### Tuning the density of HfTiGe2O8 (Pmm2) by strain along [010] under uniaxial stress

We look for the strain along [010] under uniaxial stress that brings the density of HfTiGe2O8 (Pmm2) to 6.095 g/cm³, to within 0.004 g/cm³, with PET-OMat-S+D3(BJ) calculations run in UPET. No setting other than 0, +1, +2 and +3 % can be run.

Starting point: 0 %, giving 6.151 g/cm³. The current result is too high. Because stretching a crystal usually lowers its density, the step goes to +1 %. It gives 6.118 g/cm³. The linear estimate from the last two runs is about +1.7 %, so the next run is at +2 %, the closest available setting: 6.094 g/cm³. The result is close enough to 6.095 g/cm³, and the search ends here.

Below are the runs described above, in order of execution.

```
strain (%)	density (g/cm³)
0	6.151
1	6.118
2	6.094
```